### Determining the biaxial strain in the (001) plane needed for a given mean nearest-neighbour distance of Cd2SeS (I2_12_12_1)

The task is to find the biaxial strain in the (001) plane at which Cd2SeS (I2_12_12_1) has a mean nearest-neighbour distance of 2.584 Å, allowing a deviation of 0.001 Å. To do so, we perform calculations with r2SCAN in VASP. The calculations can be carried out only at the following settings: -2, -1, 0, +1 and +2 %.

The first run, at 0 %, gives 2.576 Å. Our result is too low, and we use what is known to decide the next step. As stretching a crystal usually moves its atoms apart, the appropriate setting is +1 %. With it we obtain 2.580 Å. The last two runs define a straight line, which crosses the target at approximately +2.0 %. At the nearest available setting, +2 %, we obtain 2.584 Å. This lies within the tolerance, and we stop the search at this point.